At which strain along [001] under uniaxial stress does the minimum direct gap of SnS2 (Fd-3m) reach 0.985 eV, within 0.010 eV? Calculations with PBEsol in the unnamed code answer this question. For this search, the permitted settings are -3.6, -2.4, -1.2 and 0 % and no others.

The search begins at -1.2 %, which gives 1.073 eV. Too high so far. A single run cannot show the direction, so the next run is at -3.6 %, which gives 0.916 eV. A straight line through the last two runs reaches the target at about -2.5 %. The nearest available setting is -2.4 %, which gives 0.990 eV. That is close enough to 0.985 eV, so the search stops after three runs.